## Screening crystals of space group Cm for a chosen minimum direct gap

This section records a search among 13 crystals of space group Cm for one with a minimum direct gap of 1.62 eV, within 0.09 eV. Each candidate was calculated in turn with PBE in GPAW. I already had the mean atomic mass for each candidate, as given below.

| candidate | mean atomic mass (u) |
|---|---|
| AlGaIn2Se6 | 80 |
| AlGa3S6 | 43 |
| MgSn5O6 | 59 |
| InAlN2 | 42 |
| MgZn5S6 | 45 |
| Ca2Mg4Bi3As | 88 |
| ZnGeSn2O4 | 55 |
| Cd3Te2S | 104 |
| K2Na3Ag3Se4 | 66 |
| YAl2N3 | 31 |
| ScAl2N3 | 23 |
| MgZn2GeO4 | 36 |
| Na2Bi2TeS3 | 86 |

I relied on a trend seen in earlier results for crystals of space group Cm: where the mean atomic mass is higher, the minimum direct gap mostly falls. I started with MgZn2GeO4, which gives 1.93 eV. That is too high, so I turned next to a crystal with a higher mean atomic mass: MgZn5S6, whose mean atomic mass is 45 u. It gives 2.19 eV. Against the rule of thumb, MgZn5S6 took the result further from the target. The mean atomic mass alone does not decide the outcome, and the search goes on. Since the result is too high, the next candidate has a higher mean atomic mass. I chose MgSn5O6 (59 u), which gives 1.67 eV. I therefore take this crystal as the answer to the search, after three runs in total.